The task is set for YScGaN3 (P3m1). At which biaxial strain in the (0001) plane does its mean nearest-neighbour distance come to 2.2236 Å, within 0.0020 Å? Calculations with PBEsol in VASP are used to answer this. Available settings: -3.6, -2.4, -1.2 and 0 %. No other settings can be run.

The first run is made at 0 %. It gives 2.2387 Å.

The present value is too high. The side to search is set by a known relation: stretching a crystal usually moves its atoms apart. Accordingly -1.2 % is used. It yields 2.2239 Å. The tolerance is met, so no further runs are needed.